### Band gap as a selection criterion for crystals of space group I-42m

Which of 11 crystals of space group I-42m has a band gap of 2.6 eV, within 0.2 eV? The band gap is calculated with r2SCAN in GPAW, one candidate at a time.

The table below gives the formation energy of every candidate, taken from earlier calculations.

| candidate | formation energy (eV/atom) |
|---|---|
| Re3P | −0.058 |
| Na3AsS4 | −0.876 |
| In3TlS4 | −0.418 |
| Na4Zn3HgAs4 | −0.459 |
| SrCaZr2O6 | −3.566 |
| Ag3PS4 | −0.260 |
| Au2HgSiTe4 | −0.089 |
| BeCdSn2As4 | −0.223 |
| CaZr2PbO6 | −3.120 |
| Ag3AsS4 | −0.155 |
| Cu2HgSbS4 | −0.241 |

For crystals of space group I-42m, earlier results suggest that a higher formation energy usually comes with a smaller band gap, so the choice follows that trend. The calculation for SrCaZr2O6, the first candidate, gives a band gap of 4.3 eV. A candidate with a higher formation energy should bring the value down. The next one is CaZr2PbO6, whose formation energy is −3.120 eV/atom, and it gives 3.8 eV. The result is above the target. The next candidate should have a higher formation energy, and Na4Zn3HgAs4 (formation energy −0.459 eV/atom) gives 0.5 eV. The value is too low. Moving to a lower formation energy, we calculate Na3AsS4, whose formation energy is −0.876 eV/atom, and obtain 2.7 eV. Its result lies within the tolerance, so this is the crystal that was looked for.